### Screening crystals that contain titanium for a target band gap

Calculations with PBE+U in Quantum ESPRESSO 7.5, done for one candidate at a time, are used to find which of 16 crystals that contain titanium has a band gap of 3.71 eV, within 0.09 eV. Known values of mean nearest-neighbour distance, from earlier calculations, are collected in the table below for all candidates.

```
candidate	mean nearest-neighbour distance (Å)
TiO2 (rutile)	1.97
HfTiGe2O8 (I-4m2)	1.82
TiO2 (P3_121)	1.83
Sr2TiPbO6 (Fm-3m)	2.17
TiO2 (I4_1/amd)	1.95
Li2TiSiO5 (P4/nmm)	1.76
HfTiPb2O6 (Pmm2)	2.06
SrTiO3 (I4/mcm)	2.12
ZrTiPb2O6 (I4/m)	2.14
MgTiO3 (cubic perovskite)	2.08
Ba2HfTiO6 (Fm-3m)	2.20
NaTi2BiO6 (P4mm)	1.97
Sr2HfTiO6 (Fm-3m)	2.16
Li2TiGeO5 (P4/nmm)	1.83
BaTiO3 (R3m)	2.09
TiGe2O6 (C222)	1.76
```

For crystals that contain titanium, earlier results point to a trend: a larger mean nearest-neighbour distance mostly comes with a smaller band gap. The choice of candidates follows it.

The search begins with HfTiPb2O6, which gives 2.47 eV. The next candidate, HfTiGe2O8, has a smaller mean nearest-neighbour distance (1.82 Å), as the last result was too low. It gives 2.91 eV. With the value below the target, Li2TiSiO5 is tried next for its smaller mean nearest-neighbour distance of 1.76 Å. The result is 3.65 eV. That is close enough to 3.71 eV, so the search stops after three runs.